For BaLiLaTeO6 (F-43m), we vary the pressure until the band gap matches 4.67 eV within 0.03 eV. All runs use r2SCAN in VASP. The available settings are limited to 0, 4, 8 and 16 GPa.

We start at 0 GPa and obtain 4.00 eV. Since the first run starts from the edge of the range and gives too low a value, the search can only move one way. The run with 4 GPa follows and gives 4.19 eV. From a straight line through the two most recent runs, the target lies at roughly 14.1 GPa. At 16 GPa, the closest available setting, we find 4.65 eV. The search therefore ends after three runs, since the result falls within the tolerance.